Using the unnamed code with PBEsol, candidates from 10 crystals of space group P3m1 that contain sulfur are calculated one by one until one has an effective hole mass of 0.257 mₑ within 0.010 mₑ. The minimum direct gap of each candidate is known from earlier calculations, as listed below.

```
candidate    minimum direct gap (eV)
MgCdS2                           1.9
MgZn2CdS4                        1.6
Zn3Te2S                          0.4
Zn3PbS4                          1.2
Zn3Cd3Se2S4                      1.1
Zn6Te3Se2S                       0.4
Mg2Zn2SeS3                       1.8
MgZn5Te5S                        0.6
ScAgS2                           1.9
Mg3Cd3SeS5                       1.2
```

Guiding the choice is a trend from earlier results for crystals of space group P3m1 that contain sulfur: those with a larger minimum direct gap mostly have a larger effective hole mass. A first calculation, for Zn3PbS4, returns 0.592 mₑ. That is too high, so a crystal with a smaller minimum direct gap is next: Zn3Te2S, whose minimum direct gap is 0.4 eV. It gives 0.188 mₑ. Too low. Turning to a larger minimum direct gap, the next candidate is MgZn5Te5S (0.6 eV), which gives 0.261 mₑ. The search ends here, after three runs: this crystal meets the target, 0.257 mₑ.